# Tuning the density of LiGa2Pd (Heusler) by pressure

The aim is to find the pressure at which the density of LiGa2Pd (Heusler) reaches 8.25 g/cm³, within 0.04 g/cm³. Calculations with r2SCAN in GPAW answer this. Calculations could be carried out at 0, 5, 10 and 15 GPa and at no other settings.

We begin at 0 GPa. The result is 7.37 g/cm³. The result so far is too low. It is known that pressure raises the density. The next run therefore uses 10 GPa. It gives 8.00 g/cm³. Fitting a straight line to the last two runs points to about 14.0 GPa. We take 15 GPa as the nearest option. The result is 8.26 g/cm³. The result falls within the tolerance. In total, the search took three runs.